The aim is to find the thickness of a film with (100) faces at which SnO2 (rutile) has an electron affinity of 6.562 eV to within 0.020 eV. Each run is an HSE06@PBE calculation in GPAW 26.7.0. The crystal structures had been relaxed with PBE before these calculations. Calculations are available only at 4.8, 7.2, 9.6 and 12 Å.

At 7.2 Å, the first calculation yields 6.328 eV. This is too low, and one run does not show which way to go. A second run at 4.8 Å gives 6.166 eV. The result moved away from the target. Reversing direction, the next run at 12 Å returns 6.554 eV. This meets the target within the tolerance, which ends the search.